# Screening films with (110) faces for a target ionisation energy

The question was which of 15 films with (110) faces had an ionisation energy of 4.829 eV, within 0.100 eV. I calculated the ionisation energy for one candidate at a time with PBEsol in the unnamed plane-wave code. Values of band gap for all candidates were available from earlier calculations, as follows:

| candidate | crystal structure | film | band gap (eV) |
|---|---|---|---|
| ThSiO4(110) | I4_1/amd | 12.6 Å | 4.3 |
| Y2Si2O7(110) | C2/m | 10.7 Å | 4.3 |
| ScAlN2(110) | P4/mmm | 17.2 Å | 1.0 |
| InP(110) | zinc blende | 10.4 Å | 1.0 |
| Cd2Ge2As3P(110) | – | 8 Å, P at the surface | 0.6 |
| ZrTiO4(110) | C2/m | 7.4 Å | 3.3 |
| HgTe(110) | zinc blende | 11.6 Å | 0.4 |
| Na2PS3(110) | C2/m | 16.7 Å | 2.8 |
| HfO2(110) | P2_1/c | 3.6 Å | 4.0 |
| Mg2SbN3(110) | Cmc2_1 | 5.1 Å | 0.8 |
| PbS(110) | rock salt | 18.8 Å | 0.0 |
| GaAlSb2(110) | I-42d | 8.7 Å | 0.6 |
| SnPbO3(110) | Cmcm | 6.2 Å | 1.6 |
| SrCaTe2(110) | P4/mmm | 16.2 Å | 1.6 |
| SnSiO4(110) | C222_1 | 15.3 Å | 2.6 |

Among films with (110) faces, earlier results showed band gap and ionisation energy mostly rising together: a larger band gap usually meant a higher ionisation energy. This guided the choice.

1. The search began with Na2PS3(110), for which I got 4.972 eV.
2. The result was above the target, so the next candidate needed a smaller band gap. I chose SnSiO4(110) (2.6 eV), which gave 8.312 eV.
3. The step to SnSiO4(110) led away from the target, against expectation, so the band gap did not tell the whole story. The search continued. Since the value was too high, I went for PbS(110), with a smaller band gap of 0.0 eV. It came out at 4.257 eV.
4. A linear estimate from the previous two results put the target at a band gap near 0.4 eV. Next was HgTe(110), whose band gap of 0.4 eV was the closest left, and it came out at 4.827 eV.

Since that was close enough to 4.829 eV, this crystal was the one sought.